The Debye temperature of crystals that contain sulfur: finding a suitable crystal

Which of 14 crystals that contain sulfur has a Debye temperature of 174.07 K, within 10.00 K? To answer this, we calculate the Debye temperature of one candidate after another with PET-MAD-S 1.6 in UPET. The known values of the mean atomic mass for the candidates are given in the following table.

| candidate | structure | mean atomic mass (u) |
|---|---|---|
| Ge2PbS3 | P-3m1 | 75 |
| Sn2Pb3Se3S2 | R-3m | 116 |
| Mg2ZnCdS4 | Cm | 44 |
| Mg6Al3BS12 | Pm | 28 |
| MgHg4S5 | I-4 | 99 |
| SnS | rock salt | 75 |
| ScInAg2S4 | P222_1 | 63 |
| Mg6Te4SeS | C2/m | 64 |
| Na2LiSb3S6 | P2/m | 51 |
| Zn4CdSeS4 | Cm | 58 |
| GaCd2CuS4 | I-42m | 61 |
| Zn2BeS3 | P3m1 | 39 |
| LuAl2GaS6 | R3 | 49 |
| Be6TeS5 | Cm | 28 |

For crystals that contain sulfur, earlier results indicate that the Debye temperature is mostly lower where the mean atomic mass is higher. The choice of candidate is guided accordingly. The first calculation, for Ge2PbS3, yields a Debye temperature of 299.74 K. As the result is too high, we proceed to MgHg4S5, whose mean atomic mass of 99 u is higher. The calculation gives 164.46 K. This crystal is therefore the one sought, and the search ends here.